For LaLuO3 (P3m1), we search for the biaxial strain in the (0001) plane that gives a density of 8.394 g/cm³ within 0.010 g/cm³. The calculations use WC in GPAW. Calculations are possible at -2, -1, 0, +1 and +2 % and at no intermediate or further settings.

The search begins at +1 %, where the result is 8.320 g/cm³. The value so far is too low. Since stretching a crystal usually lowers its density, the next run moves to -1 %, which gives 8.459 g/cm³.

Drawing a straight line through the last two results, we expect the target at about -0.1 %. The nearest setting, 0 %, yields 8.388 g/cm³. This is close enough to the target of 8.394 g/cm³, which ends the search after three runs.

The following table gathers all runs from this section in the order of their execution.

```
strain (%)  density (g/cm³)
1                     8.320
-1                    8.459
0                     8.388
```